At what pressure does the density of Al2Mo (I4_1/amd) reach 5.522 g/cm³, to within 0.010 g/cm³? We answer this with calculations using PBE in Quantum ESPRESSO. It should be borne in mind that the computations are limited to 0, 2, 4 and 6 GPa.

The opening run is made at 0 GPa, and it returns 5.449 g/cm³.

Our value is too low at this stage. Since pressure raises the density, the next setting to try is 4 GPa, and it gives 5.593 g/cm³.

Drawing a straight line through the two most recent results, we expect the target near 2.0 GPa. We therefore run at 2 GPa, the closest setting to hand, and obtain 5.523 g/cm³.

That result is close enough to the target of 5.522 g/cm³, and the search ends after three runs.

All of the calculations discussed so far are summarised below, in the order in which they were made.

```
pressure (GPa)  density (g/cm³)
0                         5.449
4                         5.593
2                         5.523
```